**Search over pressure for the wanted isotopically pure lattice thermal conductivity at 300 K of MgO (rock salt)**

For MgO (rock salt), we are looking for the pressure that gives an isotopically pure lattice thermal conductivity at 300 K of 91 W/(m K) within 3 W/(m K). Each run is a PBEsol calculation in VASP. Only 0, 3, 6 and 12 GPa are open to us as settings for the runs.

At 0 GPa, the starting point, the result is 64 W/(m K). A value that is too low from the very end of the range narrows things down to one side. Our next run therefore used 6 GPa, and it returned 90 W/(m K). That result falls inside the tolerance, which completes the search.